I used PBEsol in VASP 6.6.1 to find which of 8 crystals that contain magnesium reaches a formation energy of -0.869 eV/atom. The tolerance was 0.060 eV/atom, and each run covered one candidate. Each candidate's mean nearest-neighbour distance is known from earlier calculations, as follows:

```
candidate,mean nearest-neighbour distance (Å)
GdMgCo4 (F-43m),2.58
Mg2GaCuS4 (I-42m),2.33
Mg5Te4Se (I-4),2.69
Mg5Zn3TeSeS6 (Cm),2.40
MgZnSe2 (Pmc2_1),2.47
Mg3Zn4CdO8 (R-3m),2.13
MgHfAl2O6 (P4/mmm),1.95
Mg2Hg3Te4Se (Imm2),2.74
```

Earlier results for crystals that contain magnesium show that those with a larger mean nearest-neighbour distance mostly have a higher formation energy. I used that to choose among the candidates. The search began with Mg2Hg3Te4Se. That gives -0.412 eV/atom. That is too high. So the next candidate has a smaller mean nearest-neighbour distance: Mg5Te4Se, at 2.69 Å. It gives -0.895 eV/atom. That settles it, after two runs in total.